Target volume per atom of Ni2Cu3 (C2/m): scan over biaxial strain in the (001) plane

Calculations with EAM in LAMMPS 22 Jul 2025 were run for Ni2Cu3 (C2/m) to find the biaxial strain in the (001) plane giving a volume per atom of 11.406 Å³, within 0.020 Å³. Calculations were possible only at -2, -1, 0, +1 and +2 %, so the search was restricted to these settings.

Starting at +1 %, the calculation returned 11.742 Å³.

Because stretching a crystal usually gives it more volume, a value that was too high pointed towards 0 %. The run at 0 % gave 11.633 Å³.

Drawing a straight line through the last two results gave about -2.1 % for the target. The run at -2 %, the nearest possible setting, gave 11.414 Å³.

This met the requirement, and no further runs were made.